The biaxial strain in the (0001) plane at which Ga2TeSe (R3m) attains a mean nearest-neighbour distance of 2.503 Å, within 0.001 Å, is sought through calculations with PBE+D3(BJ) in VASP. Results are available solely for -2.25, -1.5, -0.75 and 0 %.

The first run, at 0 %, gives 2.513 Å.
With the current value too high, the search moves to -0.75 %, because stretching a crystal usually moves its atoms apart. This setting gives 2.508 Å.
A linear estimate places the target at about -1.50 %. The run at the nearest setting, -1.5 %, yields 2.503 Å.
This is within the tolerance of the target, and the search ends.